Which thickness of a film with (110) faces gives LiCl (rock salt) a minimum direct gap of 4.921 eV, within 0.020 eV, is determined here by calculations with LDA in GPAW. Runs could be performed at 5.4, 9, 12.6 and 16.1 Å and at no other settings.

A first calculation at 12.6 Å gives 5.016 eV.

With the result too high and no direction yet known, a second run is made at 9 Å, giving 4.915 eV.

The result falls within the tolerance, which concluded the search.